The task is to find which of 15 arsenic-doped crystals has a substitution energy of 0.74 eV, within 0.06 eV. The substitution energy is calculated with PBE+D3(BJ) in the unnamed plane-wave code, one candidate at a time.

The following table gives, for each candidate, the change in volume per atom obtained in earlier calculations.

```
candidate    crystal structure                                                                 defect  change in volume (%)
MoS2                  P6_3/mmc  As-doped, +0.75% biaxial strain in the (0001) plane, cell of 24 atoms                  -1.3
GaS                       R-3m   As-doped, +2.4% biaxial strain in the (0001) plane, cell of 64 atoms                  -0.7
TaSnSe2S2                   Pm                                             As-doped, cell of 24 atoms                   0.4
ZrVS4                    P-6m2     As-doped, +1% biaxial strain in the (0001) plane, cell of 24 atoms                  -0.8
Ti2Se3S                   P3m1                                             As-doped, cell of 24 atoms                  -1.1
WTe2                    Pmn2_1                                             As-doped, cell of 24 atoms                  -2.4
WS2                   P6_3/mmc   As-doped, +2.4% biaxial strain in the (0001) plane, cell of 24 atoms                  -0.7
InSbTe2S                   R3m                                             As-doped, cell of 35 atoms                  -1.4
InSb3Te6                   R3m                                             As-doped, cell of 40 atoms                  -1.4
NaAlTe2                   Amm2                                             As-doped, cell of 36 atoms                  -1.6
W3MoS8                    Pmm2                                             As-doped, cell of 24 atoms                  -0.2
GaTlTeSe                 P-6m2                                             As-doped, cell of 32 atoms                  -2.0
W4SeS7                    P3m1                                             As-doped, cell of 48 atoms                  -0.3
WMo3S8                    Pmm2                                             As-doped, cell of 24 atoms                  -0.4
MnBi2Te2Se2                 Cm                                             As-doped, cell of 28 atoms                  -1.0
```

Earlier results for arsenic-doped crystals show that those with a larger change in volume per atom mostly have a higher substitution energy. This guides the choice of the next candidate.

For As-doped WTe2, the first candidate, the calculation gives a substitution energy of 0.31 eV.

To bring the value up, we move to a larger change in volume per atom and take As-doped GaTlTeSe, at -2.0 %. The calculation gives 0.77 eV.

This crystal satisfies the search, which ends here after two runs.